Finding the strain along [010] under uniaxial stress that gives W3MoSe8 (Pmm2) a chosen band gap

The aim is to find the strain along [010] under uniaxial stress at which W3MoSe8 (Pmm2) has a band gap of 1.327 eV, to within 0.020 eV. Each trial setting is calculated with HSE06@PBE using GPAW. The structures were not relaxed with the method used for these calculations. They come from an earlier relaxation with PBE+D3(BJ). Runs are available at -3, -1.5, 0, +1.5 and +3 % and at no other settings.

The search opens with a run at 0 %, which gives 1.234 eV.
The result is too low, but a single run says nothing about which way to go. A second run at -3 % gives 1.065 eV.
Drawing a straight line through the last two points puts the target near +1.7 %. We run the closest available setting, +1.5 %, and obtain 1.318 eV.
The run at +1.5 % gives 1.318 eV, which meets the target of 1.327 eV. The search took three runs.

All runs discussed so far are collected in the following table, in the order they were carried out.

\begin{tabular}{lr}
\hline
strain (\%) & band gap (eV) \\
\hline
0 & 1.234 \\
-3 & 1.065 \\
1.5 & 1.318 \\
\hline
\end{tabular}